We look for a crystal with a minimum direct gap of 6.86 eV, within 0.20 eV, among 12 crystals that contain gallium. Candidates are calculated one at a time with HSEsol, using the unnamed code. The calculations were performed on crystal structures previously relaxed with PBEsol. The following table gives the mean atomic mass of every candidate. These values are known beforehand.

<table>
<tr><th>candidate</th><th>structure</th><th>mean atomic mass (u)</th></tr>
<tr><td>GaCu2BiSe4</td><td>I-4</td><td>90</td></tr>
<tr><td>Al2GaIn2P5</td><td>R3m</td><td>51</td></tr>
<tr><td>ScGaP2O8</td><td>P-4</td><td>25</td></tr>
<tr><td>GaBP2</td><td>P3m1</td><td>36</td></tr>
<tr><td>ZnAlGaSe4</td><td>I-4</td><td>68</td></tr>
<tr><td>ScGaCu2Se4</td><td>I-4</td><td>70</td></tr>
<tr><td>Sc2GaIn2N5</td><td>Cm</td><td>46</td></tr>
<tr><td>AlGaO3</td><td>R-3c</td><td>29</td></tr>
<tr><td>GaBO3</td><td>R-3c</td><td>26</td></tr>
<tr><td>ScAl3Ga2N6</td><td>Cm</td><td>29</td></tr>
<tr><td>Ga2In3As2P3</td><td>R3m</td><td>73</td></tr>
<tr><td>AlGa2SbP2</td><td>Imm2</td><td>58</td></tr>
</table>

Among crystals that contain gallium, a higher mean atomic mass has mostly gone together with a smaller minimum direct gap in earlier results, and the search uses this to choose the next candidate.

1. We start with ScAl3Ga2N6, which gives 4.44 eV.
2. Since the value is too low, the next choice is ScGaP2O8, with a lower mean atomic mass of 25 u. The result is 6.82 eV.

This is the crystal the search was looking for.